# Matching a wanted elastic constant C13 within crystals that contain zinc

The aim is to find which of 14 crystals that contain zinc has an elastic constant C13 of 94 GPa to within 4 GPa. Candidates are taken one at a time and calculated with r2SCAN in the unnamed plane-wave code.

Earlier calculations provide the volume per atom of every candidate, as summarized in the following table.

| candidate | volume per atom (Å³) |
|---|---|
| ZnSnPF (P4/mmm) | 18.83 |
| NaZnGe (P4/nmm) | 20.11 |
| ZnPt (P4/mmm) | 14.15 |
| ZnSiP2 (I-42d) | 18.92 |
| ZnSnO3 (R3c) | 11.24 |
| La2MnZnO6 (R-3) | 11.78 |
| MgZnCdTe3 (P3m1) | 32.49 |
| MgZn2S3 (P3m1) | 20.57 |
| Mg2ZnCdO4 (P4/mmm) | 10.63 |
| MgZnGe2O6 (R3) | 9.78 |
| Zn2CdTe3 (P6_3mc) | 30.74 |
| ZnGeO3 (R-3) | 9.86 |
| ZnCd2Se2S (I-4m2) | 25.56 |
| ZnCu2SiSe4 (I-4) | 21.13 |

In crystals that contain zinc, as earlier results show, the elastic constant C13 mostly decreases as the volume per atom becomes larger. This served as our guide in the search. First we calculate ZnSnPF and obtain 41 GPa. Since the value is too low, the next choice is MgZnGe2O6, with a smaller volume per atom of 9.78 Å³. Its result is 92 GPa. This is the crystal we were looking for, so the search ends here.